This search looks for the biaxial strain in the (0001) plane that gives HfReSe2S2 (P-6m2) a density of 8.084 g/cm³, within 0.030 g/cm³. Each run is a calculation with PBE+D3(BJ) in GPAW 26.7.0. The calculations could be run only at -2.4, -1.2, 0, +1.2 and +2.4 %.

The first run, at 0 %, gives 7.900 g/cm³.

The result is too low. Basic physics says that stretching a crystal usually lowers its density. This makes −1.2 % the sensible next setting. It returns 8.065 g/cm³.

That counts as a match for 8.084 g/cm³. The search stops after two runs.